The aim is to find, among 10 crystals that contain lead, a crystal whose formation energy is -2.109 eV/atom to within 0.080 eV/atom. Each candidate is calculated in turn with r2SCAN+rVV10 using the unnamed code. Earlier calculations already give the mean nearest-neighbour distance for every candidate, as listed here:

| candidate | structure | mean nearest-neighbour distance (Å) |
|---|---|---|
| CaSn2PbO6 | P4/mmm | 2.1759 |
| HgPbTe2 | P3m1 | 2.8943 |
| Zr2SnPbO6 | Pmm2 | 2.1148 |
| SrSn2PbO6 | I-42m | 2.1605 |
| Na9Pb4 | Cmcm | 3.1837 |
| Si4Ge4Pb3C3 | R3m | 2.2293 |
| ZnPbS2 | P-6m2 | 2.4529 |
| Pb6Te3Se2S | Pmm2 | 3.0745 |
| ZnPbTe2 | P6_3mc | 2.7518 |
| PbI2 | R-3m | 3.2357 |

The choice of candidates is guided by earlier results for crystals that contain lead, in which a larger mean nearest-neighbour distance has mostly gone together with a higher formation energy.

1. First up is HgPbTe2, with a result of -0.160 eV/atom.
2. That is too high, so the next candidate should have a mean nearest-neighbour distance that is smaller: Zr2SnPbO6, with 2.1148 Å. It gives -2.713 eV/atom.
3. The last two results, joined by a straight line, suggest a mean nearest-neighbour distance of about 2.2992 Å. That makes Si4Ge4Pb3C3 the next choice, with 2.2293 Å, and it returns 0.497 eV/atom.
4. From a straight line through the last two points, the target should lie at a mean nearest-neighbour distance of around 2.1363 Å. SrSn2PbO6, at 2.1605 Å, is the closest of those left and gives -2.108 eV/atom.

This is the one we were after, which ends the search after four runs.